# Which of the crystals that contain zinc has the wanted bulk modulus

Using Quantum ESPRESSO with PBEsol, the bulk modulus is calculated for one of 13 crystals that contain zinc after another, until one comes within 4.00 GPa of 133.36 GPa. For each candidate, the volume per atom is known from earlier calculations:

| candidate | volume per atom (Å³) |
|---|---|
| ZnTe (rock salt) | 22.553 |
| Li2MgZnAs2 (P-4m2) | 18.187 |
| LiZnSb (half-Heusler) | 20.654 |
| Zn2CdSe3 (P3m1) | 24.180 |
| MgZn2Se2S (I-4m2) | 22.379 |
| Zn3CdO4 (Pm-3m) | 10.698 |
| CaZnAsF (P4/nmm) | 16.893 |
| Zn2SO (P-4m2) | 15.102 |
| HgZnTe2 (R3m) | 31.305 |
| Li4Zn4PN3 (P-43m) | 10.913 |
| ZnPdF6 (R-3) | 12.243 |
| SrCaZnN2 (Cmcm) | 17.129 |
| MnZn (CsCl type) | 12.656 |

Among crystals that contain zinc, a larger volume per atom has mostly gone with a lower bulk modulus in earlier results. That is a useful guide for picking the next candidate.

First up is LiZnSb, with a result of 48.69 GPa.

Too low. Moving to a smaller volume per atom, the next choice is Zn3CdO4 (10.698 Å³), which yields 173.62 GPa.

The last two results, joined by a straight line, suggest a volume per atom of about 13.906 Å³. Next is therefore Zn2SO, at 15.102 Å³, the nearest remaining candidate, giving 105.11 GPa.

A linear estimate based on the last two results gives a volume per atom of about 13.286 Å³. Since MnZn is nearest among those left, at 12.656 Å³, it is calculated next and gives 135.10 GPa.

That matches 133.36 GPa within the tolerance, so this crystal is the one sought, found after four runs.